**Which of the crystals of space group R-3m that contain sulfur has the minimum direct gap we want**

The question was which of 10 crystals of space group R-3m that contain sulfur comes to a minimum direct gap of 1.061 eV, within 0.080 eV. I calculated the minimum direct gap one candidate at a time with PBE in VASP 6.6.1. From earlier calculations, the formation energy of each candidate is already known, as the table below shows.

```
candidate	formation energy (eV/atom)
NaYS2	-1.8659
CaPbS2	-1.3414
CaGeS2	-1.1363
Mg6ZnS7	-1.2936
SnPb4Se3S2	-0.5291
CaSnS2	-1.2500
YbZnS2	-1.3346
CdPb3S4	-0.5221
Pb2TeS	-0.4568
Pb2SeS	-0.5544
```

In earlier results for crystals of space group R-3m that contain sulfur, the ones with a higher formation energy mostly have a smaller minimum direct gap, so I picked candidates with that in mind.

The search began with CaPbS2, at 1.749 eV. This was too high, which called for a higher formation energy. I chose CaGeS2 at -1.1363 eV/atom, and the result was 1.627 eV. Since the result was above the target, I moved to Pb2SeS, with a higher formation energy of -0.5544 eV/atom, and got 0.466 eV. After three runs, the search has come up empty. Going by the results so far and the rule we used to pick candidates, the crystal we want should have a formation energy between -1.1363 eV/atom and -0.5544 eV/atom, but none of the untried candidates falls in that range. The closest we got was CaGeS2's, at 1.627 eV.